Sought is the crystal among 10 crystals of space group P4/mmm with a density of 7.3 g/cm³, within 0.2 g/cm³. The density is calculated one candidate at a time with PET-OMAD-S in UPET.

Known values of the mean atomic mass for all candidates are as follows.

```
candidate   mean atomic mass (u)
LuAl2InAs4                 80.43
Li3La                      39.93
Sr2ScAsO6                  39.11
CoIrSi4                    60.58
TiSnPb2O6                  67.70
SrCaW2O6                   59.14
CuRh                       83.23
SrLi4Se2I2                 58.57
La6MgZn                   115.39
Ti2Ru3Mo                   82.48
```

For crystals of space group P4/mmm, earlier calculations indicate that the density is mostly higher where the mean atomic mass is higher. Candidates are selected with this in mind. TiSnPb2O6 is calculated first, giving 8.8 g/cm³. Too high. A lower mean atomic mass is chosen next, that of SrLi4Se2I2 (58.57 u), which yields 3.6 g/cm³. The linear estimate based on the last two results is a mean atomic mass of 65.07 u. CoIrSi4, with 60.58 u, is the closest candidate left, and 7.3 g/cm³ is obtained. This matches 7.3 g/cm³ within the tolerance, so the search is concluded with this crystal.